My aim was to find a crystal among 11 point defects in crystals that contain cobalt with a substitution energy of 1.47 eV, allowing a deviation of 0.07 eV. Each candidate was calculated separately with MACE-MPA-0 in MACE 0.3.16.

The table below lists the change in volume per atom of each candidate, taken from earlier calculations.

```
candidate    crystal structure                      defect  change in volume (%)
CoSi                     P2_13  As-doped, cell of 32 atoms                  1.01
Ti3Co3SiGe2                P-6  Sb-doped, cell of 27 atoms                  2.00
Al6Co                     R-3m  Ga-doped, cell of 28 atoms                  0.33
Ti3Co3Si2Ge                P-6  Sb-doped, cell of 27 atoms                  2.56
LiCo2                 P6_3/mmc  Pd-doped, cell of 36 atoms                  1.93
NbCoSb            half-Heusler  Ga-doped, cell of 24 atoms                 -1.17
FeCo2Si                Heusler  Ni-doped, cell of 32 atoms                 -0.34
FeCoNiPt                  Pmmm  Al-doped, cell of 32 atoms                  0.66
MnCoSb            half-Heusler  Ni-doped, cell of 24 atoms                  0.31
Al5Co2                P6_3/mmc  Ni-doped, cell of 28 atoms                 -1.44
Co3RuSi4                    R3  As-doped, cell of 32 atoms                  0.85
```

Since earlier results for point defects in crystals that contain cobalt show that a larger change in volume per atom mostly means a higher substitution energy, I used the change in volume per atom to decide where to look next.

The first candidate I calculated was Ga-doped NbCoSb, and its substitution energy came out as -0.32 eV. This was too low, so I chose a crystal with a larger change in volume per atom next: As-doped CoSi, whose change in volume per atom is 1.01 %. It gave 1.48 eV. I took this crystal as the answer, having made two runs.